The aim is to find, by calculation with PBE in CP2K, the biaxial strain in the (100) plane for which the density of Si3Ge (P-4m2) equals 2.90 g/cm³ within 0.01 g/cm³. Calculations are available at 0, +1.2, +2.4 and +3.6 % and at no other settings.

A first calculation is made at 0 % and returns 3.07 g/cm³. The value so far is too high. Since stretching a crystal usually lowers its density, the next setting is +1.2 %, which gives 3.01 g/cm³. According to a straight line through the two most recent results, the target lies at about +3.4 %. Since the nearest setting available is +3.6 %, the next run is made there and gives 2.90 g/cm³. That is close enough to the target of 2.90 g/cm³, so no further run is needed.